A crystal with a chosen minimum direct gap from among crystals that contain germanium

We seek, among 9 crystals that contain germanium, a crystal with a minimum direct gap of 1.703 eV to within 0.100 eV. Each candidate is calculated in turn with DD-r2SCANH, using VASP. All structures had first been relaxed with HSE06, and the present calculations were carried out on these relaxed structures.

For guidance we have the mean atomic mass of each candidate, which is known in advance and given in the following table.

```
candidate     structure  mean atomic mass (u)
Ge3N4            P6_3/m                  39.1
GeSe2             I-42d                  76.9
Nb2Co2SiGe        P-4m2                  67.4
SiGe6O8           F-43m                  39.5
SiGe        zinc blende                  50.4
CdGeP2            I-42d                  61.7
Mg2GeO4           I-42d                  26.5
Al2GeSe           I-42d                  51.4
Ge2Bi2O7          Fd-3m                  61.4
```

Earlier results for crystals that contain germanium show that those with a higher mean atomic mass mostly have a smaller minimum direct gap. This guides the choice among the candidates. Taking SiGe6O8 as the first candidate, we obtain a minimum direct gap of 4.396 eV. This is too high, so a crystal with a higher mean atomic mass comes next: CdGeP2, whose mean atomic mass is 61.7 u. It gives 1.632 eV. This meets the target 1.703 eV within the tolerance, and the search among the crystals concludes after two runs.